Our task is to find the biaxial strain in the (100) plane that brings the density of BaTiO3 (P4mm) to 5.92 g/cm³, within 0.01 g/cm³. Each trial is a calculation with r2SCAN+D3(BJ), run in the unnamed plane-wave code. The available settings are limited to 0, +0.8, +1.6 and +2.4 %. Other settings cannot be computed.

At +2.4 %, the starting point, the value comes out as 5.86 g/cm³. Here the result is too low. Since stretching a crystal usually lowers its density, we can tell where to look rather than guess. The next run uses +0.8 %, and it yields 5.98 g/cm³. Following the straight line through the last two runs leads to about +1.60 %. So the next run is at +1.6 %, which yields 5.92 g/cm³. We are now within the tolerance, and the search is complete.

For reference, all of these runs are collected in the table that follows. They appear in the order in which they were carried out.

| strain (%) | density (g/cm³) |
|---|---|
| 2.4 | 5.86 |
| 0.8 | 5.98 |
| 1.6 | 5.92 |